I ask at which pressure the lattice parameter a of HfTiO4 (I-4m2) reaches 3.844 Å, within 0.003 Å, and answer this with vdW-DF-cx calculations in SIESTA. Only the settings 0, 5, 10 and 20 GPa could be computed, so the answer has to be chosen from among them.

I begin at 0 GPa, where I find 3.900 Å.
At this point my result was too high. It is known that pressure usually shortens the lattice parameters, so the next setting I chose was 10 GPa, and it yielded 3.865 Å.
The last two runs, joined by a straight line, put the target at roughly 16.0 GPa. At 20 GPa, the nearest available setting, I find 3.845 Å.
The result agrees with 3.844 Å within the tolerance, which concluded the search. In total I made three runs.